A target surface energy among films with (010) faces that contain nickel

Among 11 films with (010) faces that contain nickel, the aim is one with a surface energy of 1.466 J/m², give or take 0.050 J/m². The surface energy is calculated with PET-MAD-S 1.6 in UPET for one candidate after another. Previous calculations supply the mean nearest-neighbour distance for all of the candidates, collected here.

```
candidate      crystal structure    film  mean nearest-neighbour distance (Å)
GaNiPdAs(010)             Pmn2_1  11.3 Å                                 2.40
NiPtGe2(010)              P2_1/m   3.6 Å                                 2.38
YHfCoNi(010)              Pmc2_1  15.4 Å                                 2.55
NiPtSi2(010)              Pmc2_1  17.6 Å                                 2.31
FeNiB2(010)               P2_1/m   7.5 Å                                 1.90
NiGe(010)                   Pnma   3.5 Å                                 2.31
CoNiGe2(010)              Pmc2_1  17.8 Å                                 2.31
YNi(010)                    Pnma   8.1 Å                                 2.56
Rb2NiTe2(010)               Immm  12.3 Å                                 2.95
NiPtGe(010)                 Pmmn  11.0 Å                                 2.36
NiPdSi2(010)              Pmc2_1  11.7 Å                                 2.33
```

Previous results offer a hint for films with (010) faces that contain nickel: where the mean nearest-neighbour distance is larger, the surface energy is mostly lower. The first candidate is YHfCoNi(010), and its surface energy comes out as 1.587 J/m². Too high, then. Next is YNi(010), whose mean nearest-neighbour distance of 2.56 Å is larger, and it yields 1.436 J/m². This crystal fits, and the search ends here.